The aim is to find the pressure at which AlAs (zinc blende) has a lattice parameter a of 5.5632 Å, to within 0.0080 Å. The runs use PBE+D3(BJ) in Quantum ESPRESSO 7.5. We can only run the calculations at 0, 2, 4 and 6 GPa.

Run one is at 0 GPa. It gives 5.6705 Å. The current value is too high. From physics, pressure usually shortens the lattice parameters. That points us to 2 GPa, and the run gives 5.6217 Å. The linear estimate from the last two runs puts the target near 4.4 GPa. We run at 4 GPa, the closest setting available, and get 5.5781 Å. This moved in the right direction, though not far enough. The next run is further on, at 6 GPa, and gives 5.5384 Å. No setting meets the tolerance. The target 5.5632 Å falls between 4 GPa and 6 GPa, two neighbouring settings, and the closer of the two is 4 GPa at 5.5781 Å. Interpolating linearly between them gives about 4.8 GPa.